We require the share of In replaced by Al that brings the formation energy of In4As3P (Amm2) to -0.39 eV/atom (tolerance 0.02 eV/atom). Runs were made with SevenNet at the SevenNet-l3i5 level. Only the settings 0, 25, 50, 75 and 100 % are available for calculation.

The initial run was made at 25 % and gave -0.30 eV/atom. The result exceeds the target, but one run cannot show the trend. A second run at 50 % gives -0.38 eV/atom. That lies within tolerance, and no further runs are needed.